For NbN (WC type), the aim is a volume per atom of 10.544 Å³, within 0.007 Å³, and the quantity to be varied is the strain along [0001] under uniaxial stress. The calculations were carried out at the LDA level in the unnamed code. Calculations are, however, available only at -1, -0.5, 0, +0.5 and +1 %, so the answer must be drawn from these settings alone.

The first run, at 0 %, gives 10.479 Å³. Because stretching a crystal usually gives it more volume, a value that is too low indicates which side of the range to explore. The next run, at +1 %, yields 10.545 Å³. This agrees with the target of 10.544 Å³ to within the tolerance, and the search ends after two runs.